Among 9 films with (100) faces, a crystal with a net spin moment per atom of 0.310 μB, within 0.050 μB, was sought. Candidates were calculated one after another with r2SCAN in VASP 6.6.1. Before these calculations, all structures had been relaxed using PBEsol.

The following table gives the density of states near the Fermi level of the candidates, as found in earlier calculations.

<table>
<tr><th>candidate</th><th>crystal structure</th><th>film</th><th>DOS within 0.2 eV of the Fermi level (states/eV per atom)</th></tr>
<tr><td>CoCu(100)</td><td>C2/m</td><td>8.1 Å</td><td>0.571</td></tr>
<tr><td>CaMn2Ge2(100)</td><td>I4/mmm</td><td>7.9 Å</td><td>0.601</td></tr>
<tr><td>CoCu2(100)</td><td>I4/mmm</td><td>6.1 Å</td><td>0.572</td></tr>
<tr><td>MnGaNi2(100)</td><td>I4/mmm</td><td>3.7 Å</td><td>0.562</td></tr>
<tr><td>Sc2InFeNi(100)</td><td>–</td><td>7 Å, Fe at the surface</td><td>0.750</td></tr>
<tr><td>Fe2Ni5(100)</td><td>C2/m</td><td>5.0 Å</td><td>1.015</td></tr>
<tr><td>CaCo2P2(100)</td><td>I4/mmm</td><td>5.7 Å</td><td>0.462</td></tr>
<tr><td>Ti3Nb3Se2O10(100)</td><td>–</td><td>10 Å, Se at the surface</td><td>0.356</td></tr>
<tr><td>CoPdGe(100)</td><td>P4/nmm</td><td>8.9 Å</td><td>0.485</td></tr>
</table>

In earlier results for films with (100) faces, those with a higher density of states near the Fermi level had mostly shown a larger net spin moment per atom. The candidates were selected on this basis.

Ti3Nb3Se2O10(100) was calculated first and gave 0.138 μB.

This was too low, so a crystal with a higher density of states near the Fermi level came next: CaCo2P2(100), with 0.462 states/eV per atom. It gave 0.000 μB.

Contrary to the rule of thumb, CaCo2P2(100) gave a result further from the target. The density of states near the Fermi level evidently did not decide everything, and the search continued. A result that low called for a higher density of states near the Fermi level. The next candidate, CoCu2(100), with a density of states near the Fermi level of 0.572 states/eV per atom, gave 0.601 μB.

A linear estimate through the last two results suggested a density of states near the Fermi level near 0.519 states/eV per atom. The nearest remaining candidate, CoPdGe(100) at 0.485 states/eV per atom, yielded 0.331 μB.

This crystal was the one sought, and no further candidates were examined.